This memo records a search for the number of layers at which SnSeS (P3m1) has a minimum direct gap of 0.83 eV, within 0.03 eV, using PBE+D3(BJ) in VASP. Runs are available only at the following settings: 1, 2, 3 and 4 layers.

A first calculation at 3 layers returns 1.02 eV. The value is too high, and the direction of change is not yet known. A second run at 1 layer gives 1.38 eV. Reversing direction, the run at 4 layers gives 0.84 eV. This satisfies the tolerance, so no further runs are needed. Total: three runs.

The following table records each run described above, in the order performed.

\begin{tabular}{lr}
\hline
layers & minimum direct gap (eV) \\
\hline
3 & 1.02 \\
1 & 1.38 \\
4 & 0.84 \\
\hline
\end{tabular}